The question is which of 10 crystals that contain molybdenum has a mean nearest-neighbour distance of 2.42 Å, within 0.03 Å. We calculate the mean nearest-neighbour distance for one candidate at a time, with MACE-MPA-0 in MACE 0.3.16. Before the search, the mean atomic mass of each candidate is available. The values are these:

| candidate | mean atomic mass (u) |
|---|---|
| WMoO5 (I4mm) | 51 |
| V2WMo2C5 (R-3m) | 54 |
| ZrMoSi4 (F222) | 50 |
| HfMoP (P-62m) | 102 |
| AlCo2Mo (Heusler) | 60 |
| ZrCr2MoN4 (P3m1) | 43 |
| NiMoSi (half-Heusler) | 61 |
| MoTe3O12 (P4/m) | 42 |
| AlAgMo2O8 (P2) | 38 |
| MnMo6Se8 (R-3) | 84 |

Earlier results for crystals that contain molybdenum show that those with a higher mean atomic mass mostly have a larger mean nearest-neighbour distance. This guides the choice of the next candidate.

1. The first calculation, for WMoO5, gives 1.89 Å.
2. Since we are below the target, we move to a higher mean atomic mass. MnMo6Se8, at 84 u, gives 2.56 Å.
3. That is too high, so a crystal with a lower mean atomic mass is next: NiMoSi, with a mean atomic mass of 61 u. It gives 2.42 Å.

The search is complete: this is the crystal we were after, found after three runs.